Finding the biaxial strain in the (010) plane for a target minimum direct gap in SiGe2SnO8 (Immm)

We look for the biaxial strain in the (010) plane at which SiGe2SnO8 (Immm) has a minimum direct gap of 2.09 eV. A deviation of up to 0.02 eV is accepted. The calculations use PBEsol in GPAW 26.7.0. We can run calculations at the following settings only: -2.4, -1.6, -0.8 and 0 %.

The first run is at -1.6 %. It gives 2.25 eV.

The value so far is too high. The direction of change is not yet known. A run at -2.4 % is made to find it. It gives 2.41 eV.

A straight line through the two latest runs suggests about -0.80 %. The run is made at -0.8 %, the closest available setting. It gives 2.09 eV.

The result lies within the tolerance. The search took three runs in total.